Here we search for the pressure that brings the lattice parameter c of ZrO2 (P4_2/nmc) to 5.1248 Å, to within 0.0070 Å. Each trial is a calculation with PBEsol in Quantum ESPRESSO 7.5. Only 0, 1.5, 3 and 6 GPa are available as settings for the runs, and any answer must be chosen from among them.

At 0 GPa, the starting point of the search, the result is 5.1782 Å. Because the current value is too high, we need to push it the other way. Here a basic physical fact helps: pressure usually shortens the lattice parameters. Following it, we choose 3 GPa and obtain 5.1395 Å.

Since the direction was right but the distance too small, the next run is at 6 GPa, which yields 5.1052 Å. Since 3 GPa and 6 GPa are neighbours and the target 5.1248 Å lies between their results, there is nothing left to try, and neither result is close enough. The best we can offer is 3 GPa, with 5.1395 Å. A straight line through the two results reaches the target at roughly 4.3 GPa.